### Search among films with (10-11) faces for a crystal with a prescribed surface energy

The aim was to identify, among 13 films with (10-11) faces, a crystal whose surface energy equals 1.28 J/m² to within 0.04 J/m². Calculations at the PBE level were run with VASP for one candidate at a time. Values of mean nearest-neighbour distance from earlier calculations are collected below for all candidates.

```
candidate        crystal structure    film  mean nearest-neighbour distance (Å)
Al4Co(10-11)                  R-3m   9.8 Å                               2.5232
Al4Ni(10-11)                  R-3m   4.9 Å                               2.4779
Ge(10-11)                 P6_3/mmc   9.3 Å                               2.8371
AlAg(10-11)                   R-3m  10.2 Å                               2.7096
Li2SnN2(10-11)               P-3m1   5.1 Å                               2.1235
Al2S3(10-11)                  R-3c   5.0 Å                               2.2456
NaIn2(10-11)                P6/mmm  11.1 Å                               3.1064
AlCo(10-11)                   R-3m   4.7 Å                               2.3736
CaZn2Sb2(10-11)              P-3m1   6.9 Å                               2.7523
RhRu2(10-11)             CdI2 type  11.0 Å                               2.6061
LaGa2(10-11)                P6/mmm   5.7 Å                               2.7933
BaAg2S2(10-11)               P-3m1  13.5 Å                               2.6486
Sb(10-11)                     R-3m  18.0 Å                               2.9606
```

In earlier results for films with (10-11) faces, candidates with a larger mean nearest-neighbour distance mostly showed a lower surface energy. The search is directed accordingly.

Al4Ni(10-11) was calculated first, yielding a surface energy of 1.09 J/m².

A result below the target was obtained, so AlCo(10-11) was selected, having a smaller mean nearest-neighbour distance of 2.3736 Å. The calculation gave 1.26 J/m².

This crystal meets the tolerance and is recorded as the result of the search, which required two runs.